Selecting from crystals that contain barium by mean nearest-neighbour distance

This example searches 13 crystals that contain barium for a mean nearest-neighbour distance of 1.9384 Å, within 0.0400 Å. Using VASP with PBEsol, we calculate the candidates one by one.

The table below gives the known mean atomic mass of each candidate.

| candidate | mean atomic mass (u) |
|---|---|
| BaSrS3 (I4_1md) | 64 |
| Ba3Sr3Mn2N6 (P-6) | 62 |
| BaSrAl8 (P4/mmm) | 44 |
| Ba2Ca2BiPS (I4mm) | 90 |
| BaSr2TiCrO8 (R3m) | 42 |
| BaSrTi2O6 (Fm-3m) | 42 |
| Ba2Si (Pnma) | 101 |
| BaAlPO3F2 (P-62c) | 35 |
| Ba4TaNbRu2O12 (I4/mmm) | 61 |
| Ba4Si5Ge3 (C2) | 76 |
| BaLiF3 (cubic perovskite) | 40 |
| BaSi (Cmcm) | 83 |
| Ba2ZrPbO6 (Fm-3m) | 67 |

In earlier results for crystals that contain barium, the mean atomic mass and the mean nearest-neighbour distance have mostly risen together, so that a higher mean atomic mass usually means a larger mean nearest-neighbour distance. We follow this pattern when choosing the next candidate.

For the first candidate, Ba2Ca2BiPS, the mean nearest-neighbour distance is 2.9356 Å. This is above the target. A lower mean atomic mass should help. BaSrAl8 has a mean atomic mass of 44 u, and its result is 2.8102 Å. This is too high, so a crystal with a lower mean atomic mass comes next: BaLiF3, with 40 u. It gives 2.1412 Å. Too high. BaAlPO3F2, with a lower mean atomic mass of 35 u, comes next. It yields 1.9207 Å. Since the result lies within the tolerance of the target, this is the crystal we were searching for.